We looked for the biaxial strain in the (001) plane at which Si3GeO8 (P2/m) has a minimum direct gap of 3.575 eV, to within 0.040 eV, using PBEsol in GPAW. Before these calculations, all structures had already been relaxed with PBE. The possible settings were -1, 0, +1 and +2 %, and runs were restricted to these.

We started at +1 %, which gave 3.302 eV. The value was below the target. Since the direction was not yet known, we tried +2 % next and got 3.124 eV.

The last two runs, joined by a straight line, pointed to about -0.5 %. The next run was at -1 %, the nearest available setting, and gave 3.682 eV. Following a straight line through the last two points, the target should be reached near -0.4 %. We used 0 %, the nearest available setting, and obtained 3.485 eV. We found no setting that hit 3.575 eV within the tolerance. The neighbouring settings -1 % and 0 % fell on either side of it, and the closer result came from 0 %, at 3.485 eV. A straight line through both results crossed the target near -0.5 %.